The aim is to find the strain along [110] under uniaxial stress at which the maximum zone-centre phonon frequency without LO shift of AlCuTe2 (I-42d) equals 309.88 cm⁻¹ to within 0.60 cm⁻¹. I use PBE calculations carried out with GPAW. For this question I was limited to -2.4, -1.2, 0, +1.2 and +2.4 %.

I start at 0 % and obtain 306.95 cm⁻¹. This is too low, and a single run does not show which direction to take, so I run a second calculation at -2.4 %. It gives 313.58 cm⁻¹. A linear estimate from the last two points gives about -1.1 %. I therefore run at -1.2 %, the nearest available setting, and get 310.26 cm⁻¹. This matches the target of 309.88 cm⁻¹ within the tolerance, so I stopped the search after three runs.